The task is to find which of 14 crystals that contain hafnium has a formation energy of -0.63 eV/atom, within 0.10 eV/atom. The formation energy is calculated for one candidate at a time with SevenNet-l3i5 in SevenNet. For each candidate, the mean nearest-neighbour distance is available from earlier work and is summarised here.

```
candidate                  mean nearest-neighbour distance (Å)
HfAu2 (I4/mmm)                                           2.889
Zr3HfO8 (P-42m)                                          2.077
CaHf2PbO6 (P4mm)                                         2.132
SrHfO3 (cubic perovskite)                                2.242
HfTi2Pb3O9 (Cmmm)                                        2.112
Hf2TiC3 (P-3m1)                                          2.263
CsHf2InO6 (P4/mmm)                                       2.221
Hf2SnPbO6 (Amm2)                                         2.092
Hf2TiCrN4 (Pmm2)                                         2.139
ZrHfN2 (P4/mmm)                                          2.286
HfNbAlC (P3m1)                                           2.397
Hf2NbO6 (P-3m1)                                          2.191
Hf2SiSnO8 (Pmmm)                                         1.976
BaHf2PbO6 (I4mm)                                         2.204
```

For crystals that contain hafnium, previous results indicate that the formation energy is mostly higher when the mean nearest-neighbour distance is larger. This is used to order the candidates.

1. For Hf2TiCrN4, the first candidate, the calculation gave -1.40 eV/atom.
2. As the value is too low, the search moved to a larger mean nearest-neighbour distance, choosing ZrHfN2 (2.286 Å). The calculation gave -1.75 eV/atom.
3. For ZrHfN2, the result moved in the wrong direction. This shows that the mean nearest-neighbour distance is not all that matters. The search continues with the remaining candidates. As the value is too low, the search moved to a larger mean nearest-neighbour distance, choosing HfNbAlC (2.397 Å). The calculation gave -0.63 eV/atom.

The result matches the target of -0.63 eV/atom, so this is the crystal that was looked for. The search took three runs.